The aim is to find, among 13 crystals that contain scandium, one with a longitudinal speed of sound of 9.9 km/s, to within 0.1 km/s. The longitudinal speed of sound is calculated with PET-OMAD-S+D3(BJ) in UPET, one candidate at a time.

Each candidate's mean atomic mass is known in advance:

| candidate | structure | mean atomic mass (u) |
|---|---|---|
| Sc2AlInN4 | C2/m | 36 |
| YScInN3 | Imm2 | 48 |
| Sc2AlInN4 | Cm | 36 |
| Sc3AlN4 | Pm-3m | 27 |
| Sc2AlIn2N5 | R3m | 42 |
| Sc3Ga2N5 | C2/m | 34 |
| ScGa2In3N6 | C2/m | 51 |
| ScN | rock salt | 29 |
| YSc2InN4 | Cmmm | 44 |
| Sc2AlGaN4 | Cm | 30 |
| Sc5GaIn2N8 | Cm | 40 |
| Sc6GaN7 | R-3m | 31 |
| Sc5In3N8 | P3m1 | 43 |

Among crystals that contain scandium, a higher mean atomic mass has mostly gone with a lower longitudinal speed of sound in earlier results. The choice follows this. Candidate one is Sc2AlInN4 (Cm): 8.2 km/s. The result falls short, so a lower mean atomic mass is tried: Sc3AlN4, at 27 u, gives 10.2 km/s. A straight line through the last two results puts the target at a mean atomic mass of about 28 u. Of those left, ScN comes nearest (29 u) and gives 9.9 km/s. That matches the target of 9.9 km/s within the tolerance, so this is the crystal looked for, found after three runs.